Target Young's modulus: 127.7 GPa, within 4.0 GPa. Candidates: 15 crystals of space group C2 that contain oxygen. Calculated one by one, MACE-MPA-0, MACE 0.3.16.

Known from earlier runs: the volume per atom of each candidate. See the table.

| candidate | volume per atom (Å³) |
|---|---|
| GeC3O8 | 9.4 |
| V2MnCdO7 | 14.2 |
| Al3As2PO12 | 14.5 |
| YInSi2O7 | 12.9 |
| Na2AlInSi4O12 | 11.3 |
| Al5BO | 17.6 |
| SrCdAg4O4 | 19.2 |
| Li4Al3GaO8 | 11.1 |
| Zr6HfGeO16 | 11.6 |
| Zn2GeO3 | 12.9 |
| CdSi2PbO7 | 13.1 |
| ScInGe2O7 | 13.2 |
| Li4ZrTiO6 | 9.7 |
| LaYTa2O8 | 13.3 |
| Li4AlGa3O8 | 11.5 |

Among crystals of space group C2 that contain oxygen, earlier results link a larger volume per atom to a lower Young's modulus in most cases. The choice follows this. First calculation, Al3As2PO12: 62.4 GPa. Under target, so smaller volume per atom next. Candidate Li4Al3GaO8, volume per atom 11.1 Å³. Result: 129.2 GPa. This is the crystal we were looking for. The search ends.